**Screening crystals that contain hydrogen for a target minimum direct gap**

The search covers 10 crystals that contain hydrogen. The target is a minimum direct gap of 2.3 eV with a tolerance of 0.1 eV, and each candidate is calculated singly with PBE in ABINIT 10.8.3.

Earlier calculations give the volume per atom of each candidate. The values are listed below.

```
candidate                 volume per atom (Å³)
NaTeH6O6F (R3)                             9.9
Ba2NaLiPd2H6 (P-3m1)                      15.6
LiHS (Pmc2_1)                             16.0
CdHF (half-Heusler)                       12.9
KMgH3 (cubic perovskite)                  13.0
ZnHF (half-Heusler)                       10.2
Ca2HN (P-3m1)                             16.4
HgHF (half-Heusler)                       13.9
SrGaGeH (P3m1)                            19.7
SrMgH4 (Cmc2_1)                           12.5
```

In crystals that contain hydrogen, the minimum direct gap and the volume per atom have mostly varied in opposite directions in earlier results. The search relies on this tendency when choosing candidates.

1. For the first candidate, NaTeH6O6F, the minimum direct gap is 3.6 eV.
2. Too high a value calls for a larger volume per atom. The candidate CdHF, with 12.9 Å³, is calculated next and gives 2.3 eV.

This crystal meets the target of 2.3 eV within the tolerance. Two runs were needed in total.